Ba2Tl2CuO6 (I4/mmm): finding the right biaxial strain in the (100) plane for a target mean nearest-neighbour distance

What biaxial strain in the (100) plane puts the mean nearest-neighbour distance of Ba2Tl2CuO6 (I4/mmm) at 2.1324 Å? Within 0.0006 Å is good enough. We try settings one by one with PBE in VASP 6.6.1. We can't pick any setting we like. We can run at -1.5, 0, +1.5 and +3 %, and only there.

At +3 %, the result is 2.1450 Å. That's our starting point.

So far the value is too high. We know that stretching a crystal usually moves its atoms apart. So the next setting is +1.5 %. It gives 2.1441 Å.

Still short of the target. We go further, to −1.5 %. There it's 2.1322 Å.

That is close enough to 2.1324 Å. The search is done after three runs.

Interpolated between the runs, the setting for exactly 2.1324 Å is about −1.45 %.